**Uniaxial strain along z as a control on the volume per atom of PbSe (rock salt)**

This section traces a search for the uniaxial strain along z at which the volume per atom of PbSe (rock salt) equals 27.96 Å³, within 0.10 Å³, based on r2SCAN calculations performed in the unnamed code. It should be kept in mind that the calculations were restricted to -4.93, 0, +1.87 and +3.59 %.

At 0 %, the initial run returns 29.48 Å³.
The current value is too high, and the physics offers a clear guide here: stretching a crystal usually gives it more volume. Following this, the search turns to −4.93 %, where the value is 28.02 Å³.
This meets the target of 27.96 Å³ within the tolerance, which concludes the search after two runs.